The question here is simple: which pressure gives NbSbCl8 (C2/m) a lattice parameter a of 10.4260 Å, to within 0.0300 Å? We answer it step by step with vdW-DF-cx calculations in SIESTA. Each calculation has to use one of the settings listed here: 0, 0.5, 1 and 2 GPa.

A first run at 0 GPa returns 10.9750 Å.

With the value currently too high, we can use the fact that pressure usually shortens the lattice parameters. This points us to 1 GPa, which gives 10.6406 Å.

Fitting a straight line to the last two runs puts the target at about 1.64 GPa. Running at the nearest available setting, 2 GPa, we obtain 10.4251 Å.

This lies within the tolerance, so the search is finished after three runs.